Here I try to find, out of 10 crystals of space group Imm2, one whose effective hole mass is 0.411 mₑ within 0.030 mₑ. Each candidate is calculated separately with PBE in SIESTA.

For each candidate, the band gap is available from earlier calculations:

| candidate | band gap (eV) |
|---|---|
| MnCd4Te5 | 0.585 |
| SnPb4Te4Se | 0.485 |
| BeCd2O3 | 0.508 |
| ZrTi2GeO8 | 1.317 |
| YScInN3 | 1.152 |
| Mg2Hg3Te4Se | 0.486 |
| Zr3Si3N8 | 0.903 |
| ZnSiO3 | 2.408 |
| Al2GaSb2As | 0.468 |
| Al7As6P | 1.498 |

For crystals of space group Imm2, a larger band gap has mostly gone with a larger effective hole mass in earlier results, and this guided my choice.

I start with Mg2Hg3Te4Se, whose effective hole mass comes out at 0.130 mₑ. The last result falls short, so I turn to Zr3Si3N8, whose band gap of 0.903 eV is larger. This gives 0.652 mₑ. From a straight line through the last two points, the target should lie at a band gap of about 0.710 eV. Among the remaining crystals, MnCd4Te5 at 0.585 eV is closest. It gives 0.239 mₑ. I am ending the search without a match. From the results so far and the rule that guided the search, the crystal I want should have a band gap between 0.585 eV and 0.903 eV, but none of the untried candidates falls in that range. The closest result was that of MnCd4Te5, at 0.239 mₑ.